To identify a crystal with a band gap of 2.359 eV (tolerance 0.100 eV) among 11 crystals of space group Pm, PBE calculations were run in GPAW with local orbitals for one candidate at a time. The mean atomic mass was already known for every candidate and is listed below.

| candidate | mean atomic mass (u) |
|---|---|
| Na2SbH2Br | 42 |
| Ga2In2SbAs3 | 89 |
| MgZn2CdO4 | 41 |
| Ta3NbO10 | 57 |
| Na2SbH2Cl | 34 |
| Ga4In4Sb7As | 104 |
| Zn4TeSeS2 | 67 |
| AlGa2InSb4 | 96 |
| Si5GeN8 | 23 |
| Co2PtIrSi4 | 77 |
| InB3Sb2P2 | 57 |

Among crystals of space group Pm, earlier results showed that the band gap was mostly smaller where the mean atomic mass was higher, and candidates were chosen accordingly. A first calculation for InB3Sb2P2 yielded a band gap of 0.000 eV. The value was below the target. A crystal with a lower mean atomic mass, Si5GeN8 at 23 u, was calculated next and yielded 3.890 eV. The straight line through the previous two results reached the target at a mean atomic mass of about 36 u. Among those left, Na2SbH2Cl was nearest, at 34 u, and its result was 0.577 eV. No further candidate was calculated. Taken together, the results and the search rule indicated mean atomic mass between 23 u and 34 u for the wanted crystal, yet no untried candidate had a value there. Of all the results, that of Si5GeN8 came closest, with 3.890 eV.